We search for the biaxial strain in the (0001) plane that brings the strain normal to the plane of MgNi2Te3 (P6_322) to 2.09 % ± 0.20 %, using HISS in the unnamed plane-wave code. No settings other than -1.6, -0.8, +0.8 and +1.6 % can be run.

Starting from +1.6 % gives -1.85 %.

Because a crystal that is stretched in a plane usually gets thinner across it, a value that is too low points to -0.8 % as the next setting. That run gives 1.04 %.

A straight line through the last two runs reaches the target at about -1.67 %. The nearest available setting is -1.6 %, which gives 2.14 %.

That matches the target of 2.09 % within the tolerance, and the search stops here.

Table of all runs in chronological order:

| strain (%) | normal strain (%) |
|---|---|
| 1.6 | -1.85 |
| -0.8 | 1.04 |
| -1.6 | 2.14 |